Target: a bulk modulus of 106.5 GPa for Si (diamond), within 0.9 GPa, set by biaxial strain in the (001) plane. Runs use PBEsol in Quantum ESPRESSO. The accessible settings are limited to -3.6, -2.4, -1.2 and 0 %.

A first run at 0 % yields 93.8 GPa.

With the first run at an extreme setting giving too low a value, the search can continue on one side only. It continues with −2.4 %, which gives 105.9 GPa. This meets the target within the tolerance, and no further runs are needed.